The question here is at which strain along [100] under uniaxial stress the volume per atom of SiGe4SnN8 (Pm) reaches 12.698 Å³, within 0.007 Å³. We answer it with MACE-MPA-0+D3(BJ) calculations in MACE. The available settings are limited to -2.4, -1.6, -0.8 and 0 %.

The first run, at -0.8 %, gives 12.739 Å³. Our current value is too high, and stretching a crystal usually gives it more volume. The search therefore moves to -1.6 %, which gives 12.695 Å³. The result falls within the tolerance, so the search is finished after two runs.